At which biaxial strain in the (110) plane does the minimum direct gap of Si (diamond) come to 2.382 eV, within 0.020 eV? I settle this with PBEsol calculations in Quantum ESPRESSO 7.5. The set of settings I can compute is fixed to 0, +0.75, +1.5 and +2.25 %, and no other setting can be checked.

I start at 0 %. The result is 2.521 eV.

+0.75 % is my second choice: the first run sat at one end of the available settings and returned a value that was too high, so the remaining options all lie on one side. The run with +0.75 % gives 2.380 eV. The result lies within the tolerance. I end the search after two runs.